The search covers 13 crystals of space group Fm-3m. The goal is an elastic constant C11 of 290 GPa within 9 GPa, calculated for each candidate in turn with SevenNet-l3i5 in SevenNet.

Previous calculations supply the formation energy of all candidates, listed below.

```
candidate    formation energy (eV/atom)
Ba2TiNbO6                        −2.932
SrHf2PbO6                        −2.957
Ca2MgTeO6                        −2.223
Fe7Cu                             0.066
Cs2AuPtO6                        −0.234
Ba2TiTaO6                        −3.018
CaLaRu2O6                        −1.811
SrTi2PbO6                        −2.716
Na6Se2ClO8F                      −1.577
Sr2HfPbO6                        −2.497
Ba2RuSnO6                        −1.912
Ba2HfTiO6                        −3.229
Ba2TiSnO6                        −2.646
```

Past results for crystals of space group Fm-3m guide the search. In these crystals a higher formation energy mostly means a lower elastic constant C11.

1. The first candidate is Sr2HfPbO6, and its elastic constant C11 comes out as 239 GPa.
2. Too low, so you choose Ba2TiTaO6, whose formation energy is lower at −3.018 eV/atom. The calculation gives 243 GPa.
3. The result lies below the target. You move to a lower formation energy and pick Ba2HfTiO6 (−3.229 eV/atom), which yields 283 GPa.

That matches the target of 290 GPa, and the search ends after three runs.